Adjusting pressure to reach a set lattice parameter a for Si3GeSnC3 (P3m1)

The aim is to find the pressure at which the lattice parameter a of Si3GeSnC3 (P3m1) comes to 3.303 Å, within 0.005 Å, using r2SCAN calculations in VASP 6.6.1. The accessible settings are limited to 0, 3, 6, 9 and 12 GPa, and no intermediate values can be run.

Starting at 0 GPa, the result is 3.383 Å. At this stage the value is too high. Given that pressure usually shortens the lattice parameters, 3 GPa is the setting to try next, and it gives 3.356 Å.

From a linear estimate through the last two runs, the target lies near 8.9 GPa. The run at 9 GPa, the closest available, gives 3.305 Å. This meets the target of 3.303 Å within the tolerance, and no further runs are needed after three runs.

Listed in the following table are all runs, in the order they were made.

| pressure (GPa) | a (Å) |
|---|---|
| 0 | 3.383 |
| 3 | 3.356 |
| 9 | 3.305 |